Thickness of a film with (001) faces as a control on the band gap of BeO (P4_2/mnm)

The task was to find the thickness of a film with (001) faces that brought the band gap of BeO (P4_2/mnm) to 6.091 eV, within 0.007 eV. Calculations were done with r2SCAN in VASP. The search was limited to the settings for which runs were possible, namely 5.4, 8.1, 10.8 and 13.4 Å.

The search began at 10.8 Å, with a result of 6.216 eV. Too high, with no direction known from one run: the next run was at 8.1 Å and gave 6.170 eV. Moving further in the same direction, we ran at 5.4 Å and obtained 6.089 eV. The value was within the tolerance, which ended the search.